Problem: 11 crystals of space group Pm are candidates for a band gap of 3.673 eV, within 0.100 eV. We calculate them one by one with PBEsol in GPAW. From earlier calculations, the candidates have the following values of formation energy.

```
candidate    formation energy (eV/atom)
AlCd2Ru                          0.0842
Cs2Mg2I3Cl3                     −1.7557
Na2PNO6                         −1.4898
ZrZnAl2N4                       −1.1193
Fe2CoPtB4                       −0.2902
Ni6IrRuSi8                      −0.6006
Ni8Si7Ge                        −0.5520
WMoSi3Ge                        −0.4157
Zn2Cd4Se3S3                     −0.6207
Cs4ZnHgCl8                      −1.6302
Mg2Zn2CdTe5                     −0.5449
```

Earlier results for crystals of space group Pm show that a higher formation energy mostly goes with a smaller band gap. This guides the choice.

The search begins with Fe2CoPtB4, giving 0.000 eV. To bring the value up, we choose a lower formation energy. Cs2Mg2I3Cl3 has −1.7557 eV/atom and gives 3.734 eV. This is the one looked for. It agrees with 3.673 eV within the tolerance.